### Selecting one of the crystals that contain nickel by its transverse speed of sound

Among 12 crystals that contain nickel, we seek one whose transverse speed of sound is 2.80 km/s, to within 0.07 km/s. Each candidate is calculated in turn with PET-OMAD-S, using UPET. Each candidate's mean atomic mass is known already, and the table below lists it.

\begin{tabular}{lrr}
\hline
candidate & structure & mean atomic mass (u) \\
\hline
AlNi & Pmmn & 43 \\
NiIr3 & P-6m2 & 159 \\
NiPt3Si8 & Pm-3m & 72 \\
NiCu & R-3m & 61 \\
AlIn2Ni3 & P-3m1 & 72 \\
Ni2SiGe3 & Pn-3m & 61 \\
HfTi3Ni4Sn4 & P-43m & 86 \\
Al3NiPtRh & P4mm & 73 \\
Ni3Si & Cu3Au type & 51 \\
CoNi3Si8 & Pm-3m & 38 \\
LiNiH2 & P4/mmm & 17 \\
InNi & CsCl type & 87 \\
\hline
\end{tabular}

Earlier results for crystals that contain nickel show that those with a higher mean atomic mass mostly have a lower transverse speed of sound. This guides the choice of the next candidate.

The search starts at CoNi3Si8, whose calculated transverse speed of sound is 3.76 km/s. The value lies above the target, which points to a crystal with a higher mean atomic mass. For Al3NiPtRh, with 73 u, the result is 2.47 km/s. The value lies below the target, which points to a crystal with a lower mean atomic mass. For NiCu, with 61 u, the result is 2.83 km/s. This meets the requirement, and the search is complete after three runs.